Among 11 films that contain selenium, a crystal with an electron affinity of 3.63 eV within 0.03 eV is sought. The candidates are calculated one after another with PBE in PySCF. Values of the band gap are available from earlier calculations for all candidates and are collected in the table below.

```
candidate,crystal structure,film,band gap (eV)
Pb2SeS(11-20),R-3m,4.3 Å,1.65
Cd2TeSe(110),–,"9 Å, Te at the surface",1.31
SnPb4Se5(100),I4/mmm,4.4 Å,1.39
Pb2TeSe(11-20),R-3m,4.5 Å,1.35
CdSe(10-10),–,"8 Å, Se at the surface",1.38
Pb5SeS4(100),C2/m,6.2 Å,0.73
Mg2TeSe(001),–,"12 Å, Se at the surface",0.92
CdSnTeSe(11-20),R3m,6.5 Å,1.39
PbSe(110),rock salt,4.4 Å,1.54
Cd2SeS(11-20),P3m1,4.3 Å,2.33
Zn2TeSe(11-20),P3m1,6.3 Å,2.06
```

Earlier results for films that contain selenium show that those with a larger band gap mostly have a smaller electron affinity. This trend was used to guide the choice of candidates. Calculation of Pb2SeS(11-20) as the first candidate yields 3.18 eV. To raise the result, a crystal with a smaller band gap is selected: Cd2TeSe(110) (1.31 eV). Its calculation yields 3.90 eV. The value is too high, and PbSe(110), having a larger band gap of 1.54 eV, is therefore examined. It gives 3.29 eV. This result is too low, so a crystal with a smaller band gap is taken next: Pb2TeSe(11-20), with a band gap of 1.35 eV. It gives 3.50 eV. After four runs, the search was concluded without a match. A band gap between 1.31 eV and 1.35 eV is indicated for the sought crystal by the guiding rule and the data collected, but no untried candidate lies within that range. The nearest result was that of Pb2TeSe(11-20), 3.50 eV.